Which of 15 crystals that contain sodium has a band gap of 5.6 eV, within 0.2 eV? To find out, we calculate the band gap with PBE in CP2K 2026.2 for one candidate after another. All crystal structures were first relaxed with PBEsol, and the calculations were then done on those structures.

Each candidate's mean atomic mass is known in advance and appears in the table below.

| candidate | structure | mean atomic mass (u) |
|---|---|---|
| Na3AgO3 | P4_2/mnm | 32.1 |
| NaRhGe3 | I4mm | 68.8 |
| NaSn2 | Fmmm | 86.8 |
| Na6AlGaF12 | R-3m | 23.1 |
| NaHf2BiO6 | Amm2 | 68.5 |
| NaSbO3 | R-3 | 38.5 |
| NaScTe2 | I4/mcm | 80.8 |
| KNaHf4Bi2O12 | Pmm2 | 69.3 |
| NaBF4 | Cmcm | 18.3 |
| NaCl | rock salt | 29.2 |
| Na4IrRuO6 | C2 | 40.1 |
| KNaTiO3 | C2/c | 26.3 |
| NaVS2 | R-3m | 34.5 |
| NaLiHfMoO6 | R3 | 40.0 |
| NaLaTa2O6 | P4/mmm | 62.0 |

The choice is guided by what earlier results show for crystals that contain sodium: where the mean atomic mass is higher, the band gap is mostly smaller. The first candidate is NaVS2, whose band gap comes out at 0.0 eV. Since the value falls short of the target, Na6AlGaF12 was taken next because of its lower mean atomic mass of 23.1 u. The result is 5.7 eV. The search therefore ends with this crystal.